For Sn (diamond), the aim is to find the thickness of a hydrogen-capped film with (110) faces at which the ionisation energy comes to 4.799 eV within 0.020 eV. Calculations with rVV10, carried out in VASP 6.6.1, settle the matter. The geometries on which these values rest were obtained earlier by relaxation with PBE. It should be kept in mind that the available settings are restricted to 4.7, 7, 9.4 and 11.7 Å, and no calculation can be performed between or beyond them.

The search opens with a run at 9.4 Å, which gives 4.696 eV. The value so far lies below the target, but one run alone does not reveal the direction in which to move, so a second is made at 7 Å, giving 4.801 eV. That is close enough to 4.799 eV, so no further run is needed.